# Searching films that contain yttrium for a crystal with a given ionisation energy

We calculate the ionisation energy of 11 films that contain yttrium one by one with PBEsol in GPAW 26.7.0 until one reaches 3.36 eV within 0.10 eV. Earlier calculations give the band gap for each candidate, as the table lists.

```
candidate,crystal structure,film,band gap (eV)
KY2AgO4(010),C2/m,5.1 Å,1.2
YScAlN3(11-20),P3m1,6.4 Å,1.4
YAgTe2(100),P-42_1m,6.9 Å,1.3
YAlO3(11-20),R-3c,7.9 Å,4.0
Y2O3(0001),R-3c,7.5 Å,2.9
RbYCdAs2(010),Cmc2_1,7.5 Å,0.5
YNbSN2(11-20),P-6m2,3.6 Å,1.4
YSc4N5(100),C2/m,9.3 Å,0.6
YSc2In2N5(010),Immm,7.0 Å,0.8
YTlBr4(010),Cmmm,10.5 Å,3.0
Na3YCl6(11-20),R-3,14.1 Å,4.6
```

The search relies on earlier results for films that contain yttrium, in which a larger band gap mostly comes with a higher ionisation energy. The first candidate is Na3YCl6(11-20), and its ionisation energy comes out at 7.03 eV. To bring the value down, we take YSc2In2N5(010), a crystal with a smaller band gap of 0.8 eV. The result is 4.00 eV. The result is too high, so we move to a crystal with a smaller band gap: RbYCdAs2(010), with 0.5 eV. It gives 3.43 eV. With this result the crystal matches 3.36 eV, and the search stops after three runs.